Choosing one of the films that contain nitrogen by its electron affinity

My aim was to find a crystal among 14 films that contain nitrogen with an electron affinity of 3.6 eV, allowing a deviation of 0.1 eV. Each candidate was calculated separately with PBE+D3 in VASP. Before these calculations, I had relaxed the crystal structures with PBEsol.

From earlier calculations, I already knew the band gap of each candidate. These values are listed here:

```
candidate	crystal structure	film	band gap (eV)
InN(110)	zinc blende	14.1 Å	0.327
AlGaInN3(100)	P2_1	14.7 Å	1.472
MgGeN2(010)	Pna2_1	16.6 Å	2.277
Ge3N4(0001)	P6_3/m	7.7 Å	0.793
AlN(11-20)	wurtzite	9.3 Å	2.985
Si2GeN4(010)	P2_1/m	4.4 Å	0.671
Zn2NCl(100)	Pna2_1	9.1 Å	1.869
Al2B2PN3(010)	Cm	6.7 Å	1.682
Ga2AsN(11-20)	R3m	7.1 Å	0.528
Ge2SiN4(010)	P2_1/m	7.6 Å	0.973
Li3N(10-10)	P6/mmm	12.5 Å	0.932
GaAlN2(11-20)	P3m1	6.3 Å	2.260
AlGaPN(11-20)	P3m1	8.7 Å	0.839
MgSiN2(11-20)	R3m	9.2 Å	1.569
```

Earlier results for films that contain nitrogen show that those with a larger band gap mostly have a smaller electron affinity. I used this to guide my choice.

My first calculation was for AlGaPN(11-20), with a result of 4.1 eV. To bring the result down, I went to AlGaInN3(100), which has a larger band gap (1.472 eV). Its result was 4.0 eV. This was too high, so I chose a crystal with a larger band gap next: Zn2NCl(100), whose band gap is 1.869 eV. It gave 3.8 eV. I drew a straight line through my last two results, which reaches the target at a band gap of roughly 2.266 eV. I therefore chose GaAlN2(11-20), whose band gap is 2.260 eV, and got 3.6 eV. I took this crystal as the answer, having made four runs.